# A screen of crystals that contain niobium by minimum direct gap

We looked among 12 crystals that contain niobium for one whose minimum direct gap came to 3.357 eV, within 0.100 eV, calculating one candidate after another with LDA in Quantum ESPRESSO 7.5. Before these calculations, the crystal structures had been relaxed with PBE. The table gives the mean atomic mass of each candidate, known in advance.

```
candidate  structure  mean atomic mass (u)
TaNbAg2O6         Cm                 58.56
Rb3NbO8        I-42m                 39.78
Nb2O5         I4/mmm                 37.97
TaNbCu2S6     Pmc2_1                 59.33
Na2TaNbO6         R3                 41.58
Mg4NbAlO8        I-4                 24.65
TaNbAu2S6     Pmc2_1                 86.02
Cs3NbO8        I-42m                 51.64
K2TaNbO6         R3m                 44.80
LiNbO3           R3c                 29.57
TaNbH2O6          R3                 37.19
Li2TaNbO6         Cm                 38.37
```

Earlier results for crystals that contain niobium showed that those with a higher mean atomic mass mostly had a smaller minimum direct gap, and this guided the choice.

The first candidate was Nb2O5, with a minimum direct gap of 0.961 eV. With the result too low, the next pick was Mg4NbAlO8, whose mean atomic mass was lower at 24.65 u. It gave 3.413 eV. The match was close enough to 3.357 eV, and the search among the crystals ended with this one.